Finding the biaxial strain in the (0001) plane that gives GaInAs2 (R3m) a chosen minimum direct gap

For GaInAs2 (R3m), the minimum direct gap should reach 0.202 eV, within 0.004 eV. The task is to find the biaxial strain in the (0001) plane at which this happens. Each run is an r2SCAN+D3(BJ) calculation in GPAW. We were limited to runs at 0, +1.5, +3 and +4.5 %.

The first calculation is at 0 %. The result is 0.195 eV. The first result, taken at the outermost setting, was under the target. The search can only move one way from there, so +1.5 % followed, giving 0.204 eV.

This value is close enough to 0.202 eV. No further runs are needed. Between the runs, an interpolation puts exactly 0.202 eV at about +1.17 %.